The biaxial strain in the (100) plane at which the density of SnO2 (rutile) comes to 6.867 g/cm³, within 0.005 g/cm³, is sought. Calculations were performed with PBEsol+D3(BJ)-ATM+SOC in the unnamed code. No settings other than -0.75, 0, +0.75 and +1.5 % were considered in the calculations.

First, a run at +0.75 % is performed, giving 6.898 g/cm³. The next run used +1.5 %, which gave 6.866 g/cm³. This setting was chosen on the side indicated by physics, since stretching a crystal usually lowers its density and the preceding value was too high. The deviation from the target is within the tolerance. The search was therefore closed. An interpolation between the runs gives about +1.477 % for exactly 6.867 g/cm³.